In this example we had 9 crystals of space group Cmmm and wanted to find one with a density of 5.074 g/cm³, within 0.400 g/cm³. We calculated the density with LDA in SIESTA, one candidate at a time. To guide the search, we used the mean atomic mass, which was already known for all candidates. The table below gives it.

| candidate | mean atomic mass (u) |
|---|---|
| VW | 117.39 |
| GeSnO4 | 42.56 |
| ZrGeO4 | 37.98 |
| NbWO4 | 56.79 |
| ScNbO4 | 33.64 |
| YNbO4 | 40.97 |
| NbRuO4 | 43.00 |
| VBO4 | 20.96 |
| FeNiPt2 | 126.17 |

We used a trend seen in earlier results for crystals of space group Cmmm: those with a higher mean atomic mass mostly had a higher density. This guided which candidate we picked.

We started with ZrGeO4. Its density was 5.724 g/cm³. Since the value was too high, the next candidate needed a lower mean atomic mass. We took ScNbO4 (33.64 u), which gave 4.852 g/cm³. That was close enough, and we had found the crystal we were after.